Calculations with LDA (VWN), run in FLEUR, are used to find the biaxial strain in the (0001) plane that brings the band gap of MoSe2 (R3m) to 0.669 eV, allowing 0.005 eV either way. The structures used here come from an earlier relaxation with PBE+D3(BJ), a different method from the one used for the values. The choice is limited, as the calculations can be carried out only at -1.5, -0.75, 0, +0.75 and +1.5 %.

Starting at 0 %, we obtain 0.693 eV. That is too high, and a single run does not show which way to go, so a second is made at -0.75 %. It gives 0.718 eV. On a straight line through the last two points, the target falls at about +0.72 %. The closest setting we can use is +0.75 %, and it yields 0.671 eV. That is within the tolerance, so the search stops here.